The aim is to find, among 9 crystals with the wurtzite structure, one with a band gap of 1.1 eV (tolerance 0.1 eV). Each candidate is calculated in turn with revPBE in Elk 10.4.9. The input structures are PBEsol-relaxed. The table lists the candidates and their mean atomic mass, which is known in advance.

```
candidate  mean atomic mass (u)
AlP                       28.98
AlAs                      50.95
AlSb                      74.37
SiGe                      50.36
InN                       64.41
GeC                       42.32
SiC                       20.05
SnC                       65.36
AlN                       20.49
```

The choice is guided by earlier results for crystals with the wurtzite structure, where a higher mean atomic mass mostly came with a smaller band gap.

First candidate: AlP, with a band gap of 2.0 eV. Above target, so the next candidate has a higher mean atomic mass: GeC at 42.32 u. It gives 2.4 eV. The rule of thumb fails for GeC: its result is further from the target, so mean atomic mass is not all that counts. Since the value is too high, a higher mean atomic mass is needed. SnC, with 65.36 u, gives 1.0 eV. That is close enough to 1.1 eV to be within the tolerance, so this crystal is the one sought.